Here the biaxial strain in the (001) plane is varied until the volume per atom of SrLaCuO4 (Cmmm) lies within 0.02 Å³ of 12.71 Å³. Every run uses PBEsol and the program Quantum ESPRESSO. We are restricted to the settings -2.4, -1.6, -0.8 and 0 %, since runs are possible at these and at no others.

Starting at -0.8 %, the result is 12.81 Å³. As the current value is too high and stretching a crystal usually gives it more volume, the search moves to -1.6 %. This gives 12.70 Å³. This is within the tolerance, so the search stops here. Interpolated between the runs, the setting for exactly 12.71 Å³ comes out at about -1.527 %.